## The longitudinal speed of sound of crystals of four elements: a search for a target value

Which of 9 crystals of four elements has a longitudinal speed of sound of 6.08 km/s, within 0.10 km/s? To find out, the longitudinal speed of sound is calculated for one candidate at a time with r2SCAN in the unnamed code. The volume per atom of every candidate is already known from earlier calculations, as the following table shows.

```json
[
  {"candidate": "ZrHf2TaN4", "structure": "I-4m2", "volume per atom (Å³)": 11.4},
  {"candidate": "LaYAl2O6", "structure": "Imm2", "volume per atom (Å³)": 10.6},
  {"candidate": "ZrTi2TaN4", "structure": "P4mm", "volume per atom (Å³)": 10.5},
  {"candidate": "Ba8Sb4H2O", "structure": "I4/mmm", "volume per atom (Å³)": 34.4},
  {"candidate": "MnInAsSe", "structure": "R3m", "volume per atom (Å³)": 27.2},
  {"candidate": "ScGaSi2O7", "structure": "C2", "volume per atom (Å³)": 10.8},
  {"candidate": "FeCoRuGe", "structure": "P3m1", "volume per atom (Å³)": 12.5},
  {"candidate": "Sr3Zr2RuO9", "structure": "P-3m1", "volume per atom (Å³)": 13.5},
  {"candidate": "CuPtIrRu", "structure": "P4mm", "volume per atom (Å³)": 13.7}
]
```

Since earlier results for crystals of four elements show that a larger volume per atom mostly goes with a lower longitudinal speed of sound, the volume per atom of each candidate serves as a guide in choosing which one to try.

1. Taking CuPtIrRu first, we obtain 5.22 km/s.
2. Being below the target, the result points toward a smaller volume per atom, so we calculate ZrTi2TaN4 (10.5 Å³) and find 7.81 km/s.
3. The linear estimate based on the two most recent results is a volume per atom of about 12.6 Å³. FeCoRuGe comes closest among the remaining crystals, at 12.5 Å³, and gives 6.11 km/s.

With that, the search is over, since this crystal matches the target within the tolerance after three runs.